The task is to identify which of 13 crystals that contain sodium has a refractive index of 1.32 within 0.04. Candidates are calculated one after another with PBEsol, using Quantum ESPRESSO.

The band gap of each candidate, known from earlier calculations, is listed in the following table.

| candidate | structure | band gap (eV) |
|---|---|---|
| NaCNO | R3m | 4.4 |
| Na2LiAlH6 | Fm-3m | 2.5 |
| NaLiTe | P4/nmm | 2.3 |
| Na2PtF6 | P-3m1 | 2.3 |
| NaBiF6 | Fm-3m | 2.8 |
| NaSbF6 | Fm-3m | 5.0 |
| KNaTe | Pnma | 2.0 |
| Cs2NaAlCl6 | Fm-3m | 4.1 |
| Cs2NaScCl6 | Fm-3m | 4.0 |
| NaSrAs | half-Heusler | 1.3 |
| NaBrF2 | R-3m | 2.6 |
| Na2MoO4 | spinel | 4.4 |
| NaLi3Te2 | Pn-3m | 2.5 |

Earlier results for crystals that contain sodium show that those with a larger band gap mostly have a lower refractive index. This was used to guide the choice of candidates. The search is started with Cs2NaAlCl6, which gives 1.72. This result is too high, so a crystal with a larger band gap is taken next: NaSbF6, with a band gap of 5.0 eV. It gives 1.32. The search ends with NaSbF6, for which 1.32 is obtained, meeting the target of 1.32.